Films with (10-10) faces screened by ionisation energy

This search goes through 12 films with (10-10) faces to find an ionisation energy of 5.28 eV, within 0.10 eV. One candidate is calculated at a time, using r2SCAN in VASP. Relaxation of the structures was done earlier, using PBEsol. Known values of the band gap, from earlier calculations, are listed for each candidate below.

| candidate | crystal structure | film | band gap (eV) |
|---|---|---|---|
| CdTe(10-10) | wurtzite | 15.9 Å | 1.6 |
| InP(10-10) | wurtzite | 10.8 Å | 1.4 |
| SiGe5C6(10-10) | P31m | 14.3 Å | 0.4 |
| Ba3ICl5(10-10) | – | 14 Å, I at the surface | 4.0 |
| ZnS(10-10) | – | 10 Å, S at the surface | 2.9 |
| Li3LaBi2(10-10) | P-3m1 | 16.2 Å | 0.3 |
| Li3P(10-10) | P6_3/mmc | 14.6 Å | 0.6 |
| KSnAs(10-10) | – | 7 Å, As at the surface | 0.5 |
| GaIn3N4(10-10) | – | 12 Å, Ga at the surface | 0.5 |
| SiC(10-10) | wurtzite | 5.3 Å, H-capped | 3.8 |
| CaLiP(10-10) | P-62m | 6.0 Å | 1.0 |
| Sc2InN3(10-10) | P-3m1 | 11.2 Å | 0.4 |

For films with (10-10) faces, earlier results show that the ionisation energy is mostly higher where the band gap is larger. This helps in choosing which candidate to try. For a start, CaLiP(10-10) is taken. Its ionisation energy is 3.12 eV. The value lies below the target, so the next candidate needs a larger band gap. SiC(10-10), with 3.8 eV, gives 5.26 eV. This crystal meets the target, which ends the search after two runs.